**A hunt through crystals that contain aluminium for a given formation energy**

The task: find, among 13 crystals that contain aluminium, a crystal whose formation energy comes within 0.100 eV/atom of -1.189 eV/atom. Quantum ESPRESSO computes one candidate after the other with PBEsol.

Earlier work has calculated the mean nearest-neighbour distance for all candidates. The table lists them.

```
candidate          mean nearest-neighbour distance (Å)
YAl2GaO6 (R3)                                   1.9343
La2Al6AuPt (Cm)                                 2.6227
AlGaIn4P6 (Cm)                                  2.4577
Hf4Al3 (P6/mmm)                                 2.7510
Al3Cu3Ir2 (P3m1)                                2.4591
Y2AlGaN4 (R3m)                                  2.2335
Al2Ga3InN6 (Pm)                                 1.9248
Mg3Al5 (Amm2)                                   2.8845
HgAl2Se4 (I-4)                                  2.4394
Sr2TaAlO6 (Fm-3m)                               2.0831
YAl2GaN4 (I4/mmm)                               2.0333
Ti2AlRh (P4/mmm)                                2.6874
AlRhRu (P3m1)                                   2.5880
```

In earlier results for crystals that contain aluminium, candidates whose mean nearest-neighbour distance is larger mostly have a formation energy that is higher. This guides which one the search tries.

The search starts with YAl2GaO6. Its formation energy is -2.868 eV/atom. To raise the value, we try Al3Cu3Ir2, with a mean nearest-neighbour distance of 2.4591 Å, which is larger. It returns -0.344 eV/atom. The last two results, joined by a straight line, suggest a mean nearest-neighbour distance of about 2.2834 Å. Among those left, Y2AlGaN4 (2.2335 Å) fits best. Its result is -1.137 eV/atom. The result meets the target of -1.189 eV/atom, so this crystal is the answer.